At what share of S replaced by Se does the mean nearest-neighbour distance of GeSnS4 (I-4) reach 2.3378 Å, within 0.0070 Å? Calculations with PBEsol in GPAW 26.7.0 answer this question. The available runs are limited to 0, 25, 50, 75 and 100 %.

The first run, at 0 %, gives 2.2618 Å. With the first run at the edge of the range and its value too low, one side of the range is closed. The next run is at 25 %. Its value is 2.2864 Å.

The last two runs define a straight line. It meets the target at roughly 77 %, so the next run is at 75 %. The value is 2.3371 Å. This meets the target of 2.3378 Å within the tolerance. The search stops after three runs.